**Screening films that contain platinum for a target ionisation energy**

Which of 12 films that contain platinum has an ionisation energy of 6.388 eV, within 0.100 eV? We calculate the ionisation energy one candidate at a time with PBEsol in the unnamed plane-wave code. For each candidate, the band gap is already known from earlier calculations:

| candidate | crystal structure | film | band gap (eV) |
|---|---|---|---|
| Ca2PtO4(100) | Pbam | 5.7 Å | 0.305 |
| Cs2Pt3Se2S2(110) | Fmm2 | 5.6 Å | 0.301 |
| Cs2PtH3F3(110) | Fmm2 | 9.3 Å | 2.510 |
| K2PtC2(11-20) | P-3m1 | 12.7 Å | 0.282 |
| Pt2TeSe2S(010) | Cm | 3.8 Å | 0.584 |
| PtSnTe4(110) | Imma | 5.7 Å | 0.492 |
| PdPtTe4(010) | P2_1/c | 6.8 Å | 0.216 |
| Cs2PtBr6(110) | Fm-3m | 7.5 Å | 1.643 |
| K4PdPt(11-20) | R-3m | 5.4 Å | 0.984 |
| PtSbAs(001) | P2_13 | 6.2 Å | 0.316 |
| Cs2PtI2Br4(110) | – | 8 Å, I at the surface | 0.889 |
| PtI2(001) | P2_1/c | 13.6 Å | 0.608 |

For films that contain platinum, earlier results suggest that the ionisation energy is mostly higher where the band gap is larger, and the search follows this trend. The first candidate is Pt2TeSe2S(010), with an ionisation energy of 4.827 eV. Since the value falls short, we try Cs2PtBr6(110), whose band gap is larger at 1.643 eV. It gives 6.378 eV. This crystal fits the search, and no further candidates need to be checked.